For HfTiCN (P4/mmm), the mean nearest-neighbour distance depends on the biaxial strain in the (100) plane. Runs with PBE in SIESTA find the biaxial strain in the (100) plane that gives 2.1727 Å, within 0.0030 Å. The choice of setting is limited to -2.4, -1.6, -0.8 and 0 %.

The search starts at 0 %. The result is 2.2085 Å. The value is too high. We know that stretching a crystal usually moves its atoms apart. So we move to -0.8 %. The result is 2.1909 Å. The last two runs define a straight line. It meets the target near -1.63 %. The closest setting is -1.6 %, which gives 2.1732 Å. The result is close enough to the target. No further run is needed.